Control of Drude plasma energy in Tl (hcp) by pressure

The aim is to find the pressure at which Tl (hcp) has a Drude plasma energy of 7.593 eV, within 0.050 eV. The Drude plasma energy is calculated with PBE in GPAW. Calculations are available only at 0, 1.5, 3 and 4.5 GPa.

The first run, at 0 GPa, gives 7.212 eV. With the extreme setting already giving too low a value, only settings in one direction are left to test. Next is 1.5 GPa, with a result of 7.581 eV. This meets the target of 7.593 eV within the tolerance, and no further runs are needed.